Among 8 crystals of space group P31m, we looked for one with a lattice parameter a of 6.14 Å, within 0.04 Å. The lattice parameter a was calculated with r2SCAN in VASP 6.6.1, candidate by candidate.

The mean atomic mass was already known for every candidate. It is listed below.

```
candidate     mean atomic mass (u)
AlGa5N6                         38
PtPb2                          203
In6P5N                          71
Zn6P3I2Br                       68
Ga6Sb3AsP2                      77
In6Sb5N                        109
In6As5N                         90
Al2Ga3InP3N3                    43
```

For crystals of space group P31m, earlier data linked mean atomic mass and lattice parameter a. A higher mean atomic mass mostly came with a larger lattice parameter a. That guided which candidate we tried.

The first candidate was AlGa5N6. Its lattice parameter a came out as 5.50 Å. The value fell short, so we moved to a higher mean atomic mass. Ga6Sb3AsP2, at 77 u, gave 7.11 Å. Fitting a straight line to the last two results gave a mean atomic mass of about 54 u. The next run was on Al2Ga3InP3N3, with 43 u. The value was 6.12 Å. This was the one. It met the target of 6.14 Å, and the search ended after three runs.